# Searching crystals of space group Fm-3m that contain palladium for a crystal with the wanted bulk modulus

The question is which of 11 crystals of space group Fm-3m that contain palladium has a bulk modulus of 183 GPa, within 7 GPa. I calculate the bulk modulus with PBEsol in VASP, one candidate at a time.

From earlier calculations, the candidates have the following values of formation energy.

| candidate | formation energy (eV/atom) |
|---|---|
| Pd7Sb | −0.245 |
| Cu6AuPd | −0.080 |
| Au7Pd | −0.042 |
| LiPd7 | −0.151 |
| Fe3Pd | 0.115 |
| Sr2ZrPdO6 | −2.494 |
| TiPd7 | −0.331 |
| Pd6SnPb | −0.416 |
| Ba2ZrPdO6 | −2.517 |
| Cs2PdCl6 | −1.286 |
| Cs2PdF6 | −2.174 |

For crystals of space group Fm-3m that contain palladium, earlier results show the formation energy and the bulk modulus mostly rising together. I use this to pick the next candidate.

The first candidate is Ba2ZrPdO6, with a bulk modulus of 167 GPa. Too low, so I move to a higher formation energy. Cs2PdF6 has −2.174 eV/atom and comes out at 17 GPa. Cs2PdF6 breaks the rule of thumb and lands further from the target. The formation energy is only part of it. Since the result lies below the target, I pick Fe3Pd, whose formation energy is higher at 0.115 eV/atom. It gives 196 GPa. From the last two results, a straight line gives about −0.051 eV/atom for the formation energy. I take Au7Pd (−0.042 eV/atom), the nearest candidate left, and get 180 GPa. That is within the tolerance, so this is the crystal the search was for.